The goal is to find the share of As replaced by P at which the lattice parameter c for AlGa4SbAs4 (Cm) comes to 5.7863 Å, within 0.0100 Å. I ran SevenNet-l3i5 calculations in SevenNet at several settings. Keep in mind that runs are only possible at 0, 25, 50, 75 and 100 %, so the answer has to be one of those settings.

At 75 %, the first calculation comes out at 5.6926 Å. Too low. With only one point it isn't clear which way to move, so I tried 100 % next and got 5.6532 Å.

A straight-line fit to the last two runs points to about 16 %. The nearest setting is 25 %, with a result of 5.7862 Å. This one is inside the tolerance, which ends the search.